We want the thickness of a film with (0001) faces at which Co (hcp) has a density of states near the Fermi level of 0.95 states/eV per atom, give or take 0.02 states/eV per atom. The runs below use PBEsol in Quantum ESPRESSO. For this one, runs can be done at 5.9, 9.9, 13.9 and 17.8 Å and nowhere in between.

I started at 13.9 Å, which gives 0.85 states/eV per atom.

This falls short of the target. To find out which way to move, the next run is at 9.9 Å, and it comes out at 0.96 states/eV per atom.

That is within the tolerance, so the search stops here.